Targeting a specified longitudinal speed of sound in SrGaSiH (P3m1) through control of biaxial strain in the (0001) plane

The question addressed is which biaxial strain in the (0001) plane brings the longitudinal speed of sound of SrGaSiH (P3m1) to 5.20 km/s, within 0.02 km/s. Answers are obtained from PBEsol calculations carried out in Quantum ESPRESSO. Calculations are available only at the following settings: 0, +1.2, +2.4 and +3.6 %.

The first run, at +3.6 %, gives 4.83 km/s. The first run used the extreme setting, and the value it gave is too low. Only settings on one side of the range remain, so +1.2 % is tried next. It gives 5.09 km/s.

A linear estimate from the last two runs places the target near +0.2 %. The closest setting available is 0 %, which yields 5.20 km/s. This is within the tolerance around the target, and no further runs are needed. The search required three runs in total.